At which pressure does InCu3O2 (R-3m) reach a volume per atom of 14.620 Å³, within 0.090 Å³? This is determined by calculations with PET-OMAD-S in UPET 0.3.1. Runs exist for 0, 2.5, 5, 7.5 and 10 GPa only. Other settings are not covered.

A first calculation at 0 GPa gives 15.285 Å³. The current value is too high. Since pressure lowers the volume per atom, the next setting is 5 GPa, which gives 14.166 Å³. A straight line through the last two runs reaches the target at about 3.0 GPa. The nearest available setting is 2.5 GPa, which gives 14.661 Å³. That lies within the tolerance, so no further runs are made.